Using HSE03 in VASP, we work through 12 crystals that contain phosphorus, one at a time, in search of a band gap of 0.991 eV within 0.100 eV. The crystal structures come from an earlier relaxation with PBE.

The mean atomic mass of each candidate is already known and appears in the following table.

| candidate | structure | mean atomic mass (u) |
|---|---|---|
| InP2N3 | Cm | 36.5 |
| Al2Ga3P5 | R3m | 41.8 |
| Ga3B2P5 | R3m | 38.6 |
| In4Sb3P | P-43m | 106.9 |
| B2SbP | P3m1 | 43.6 |
| Al2TlP3 | I-4m2 | 58.5 |
| AlIn3P4 | Amm2 | 61.9 |
| GaInAsP | Pmm2 | 72.6 |
| Li3PSe2S2 | Fmm2 | 34.2 |
| Al3AsP2 | P3m1 | 36.3 |
| InPS4 | I-4 | 45.7 |
| Na2InAuP2 | P-4m2 | 70.0 |

Earlier results for crystals that contain phosphorus show that those with a higher mean atomic mass mostly have a smaller band gap. This guides the choice of candidates.

The search starts at Li3PSe2S2, whose band gap is 2.605 eV.

To bring the result down, we take a crystal with a higher mean atomic mass, namely Na2InAuP2 at 70.0 u. Its result is 0.000 eV.

A linear estimate from the last two results places the target near a mean atomic mass of 56.4 u. The nearest remaining candidate is Al2TlP3 (58.5 u), which yields 1.588 eV.

The last two results, joined by a straight line, point to a mean atomic mass of about 62.8 u. Among the candidates left, AlIn3P4 with 61.9 u is nearest, and its result is 1.554 eV.

None of the untried candidates has a mean atomic mass between 61.9 u and 70.0 u, the range in which the results so far and the search rule place the wanted crystal. The search therefore ends after four runs without finding it. The closest value belongs to AlIn3P4, at 1.554 eV.